**Minimum direct gap of GeSnSe4 (single layer) as a function of biaxial strain in its plane, and where it meets the target**

We want to know at which biaxial strain in its plane the minimum direct gap of GeSnSe4 (single layer) comes to 0.983 eV, give or take 0.010 eV. The calculations were done with GLLB-SC in GPAW 26.7.0. Before these calculations, the structures had been relaxed with LDA. I should say that runs are possible at 0, +0.8, +1.6 and +2.4 % and at nothing in between.

The first setting tried was 0 %, and it gave 0.841 eV. The first run was at one end of the available settings, and its result came out too low. That leaves only the settings on one side, so the next run used +0.8 %, which gives 0.910 eV. The linear estimate from the two latest runs is about +1.65 %. At +1.6 %, the nearest setting available, the result was 0.976 eV. This result is close enough to 0.983 eV, so no further runs are needed. The search took three runs in total.

The runs described so far are listed below in the order they were made.

<table>
<tr><th>strain (%)</th><th>minimum direct gap (eV)</th></tr>
<tr><td>0</td><td>0.841</td></tr>
<tr><td>0.8</td><td>0.910</td></tr>
<tr><td>1.6</td><td>0.976</td></tr>
</table>